Which of the 10 crystals of space group Pm has a maximum zone-centre phonon frequency without LO shift of 203.0 cm⁻¹, to within 4.0 cm⁻¹? Calculations with EAM in LAMMPS answer this, taking one candidate at a time. Values of mean nearest-neighbour distance for the candidates, from earlier calculations:

```
candidate,mean nearest-neighbour distance (Å)
Cu4AgPt,2.58
Cu3AgPt2,2.62
Ta3AgW4,2.75
Co2Pd5Pt,2.64
Fe6Co2Ni3Pt,2.50
Fe4CoNi4Pt,2.50
Co10NiPt5,2.51
Fe7Co4Ni3,2.51
Ag5Au3,2.85
Co3Ni3Pd2,2.52
```

Among crystals of space group Pm, a larger mean nearest-neighbour distance has in earlier results mostly gone with a lower maximum zone-centre phonon frequency without LO shift. The choice of candidates follows this rule.

Fe6Co2Ni3Pt is calculated first. Its maximum zone-centre phonon frequency without LO shift is 293.4 cm⁻¹.

The result exceeds the target. The next candidate has a larger mean nearest-neighbour distance: Ta3AgW4 (2.75 Å), giving 204.9 cm⁻¹.

The tolerance is met, and this crystal is the one looked for. The search took two runs.